Target: a maximum zone-centre phonon frequency without LO shift of 223 cm⁻¹ within 1 cm⁻¹ for CaBr2 (Pnnm). Variable: biaxial strain in the (100) plane. Calculations: PBEsol, GPAW. Only the settings -2.4, -1.2, 0, +1.2 and +2.4 % are available for calculation.

First result, at 0 %, is 211 cm⁻¹. Below the target, with no direction known from a single run. Run 2, at -1.2 %: 219 cm⁻¹. The last step went the right way but not far enough, so -2.4 %, further on, is next. It gives 226 cm⁻¹. The target 223 cm⁻¹ falls between the results for -2.4 % and -1.2 %, which are adjacent settings. Both miss the tolerance. Closest: -2.4 %, at 226 cm⁻¹. A straight line between the two results crosses the target near -1.9 %.